Which strain along [0001] under uniaxial stress gives Hf5CN4 (R-3m) a density of 13.392 g/cm³ within 0.010 g/cm³? Calculations with SevenNet-l3i5 in SevenNet 0.13.0 answer this. Only -2, -1, 0, +1 and +2 % can be used as settings for the runs.

At 0 %, the first calculation yields 13.444 g/cm³. The value so far is too high. Since stretching a crystal usually lowers its density, the next run uses +1 %, which gives 13.392 g/cm³. The tolerance is met, and the search concludes.